To find the strain along [111] under uniaxial stress at which the density of SrIr2 (cubic Laves) comes to 13.46 g/cm³, give or take 0.01 g/cm³, I did a series of PBE runs in VASP. The only settings available for runs are -3.6, -2.4, -1.2 and 0 %.

First run: -1.2 %, result 13.52 g/cm³. The result so far is too high. Since stretching a crystal usually lowers its density, I moved to 0 %, which gives 13.46 g/cm³. This meets the target of 13.46 g/cm³ within the tolerance, and I stopped after two runs.